To identify which of 11 crystals of space group P3m1 reaches a minimum direct gap of 2.91 eV, within 0.10 eV, the candidates are calculated in turn with r2SCAN in VASP. The table below lists the formation energy of the candidates as known from earlier calculations.

| candidate | formation energy (eV/atom) |
|---|---|
| Mg3Hg3Te5Se | −0.65 |
| AlGeP | −0.43 |
| Cd4Pb2Se3S3 | −0.64 |
| MgSnPbS3 | −0.85 |
| LiAlO2 | −2.75 |
| ScAlB2N4 | −0.96 |
| Al2Ga3BN6 | −0.93 |
| ZnBeTe2 | −0.48 |
| Al3BiSbAs | −0.24 |
| InSiCN | −0.20 |
| ZrHfSnO6 | −3.07 |

Earlier results for crystals of space group P3m1 indicate that a higher formation energy mostly comes with a smaller minimum direct gap, and the candidates are chosen with this in mind.

1. A minimum direct gap of 0.62 eV is obtained for the first candidate, Mg3Hg3Te5Se.
2. Too low a value is obtained, so the search moves to a lower formation energy. For LiAlO2, with −2.75 eV/atom, the result is 2.84 eV.

The target is met by this crystal, so no further candidates are examined.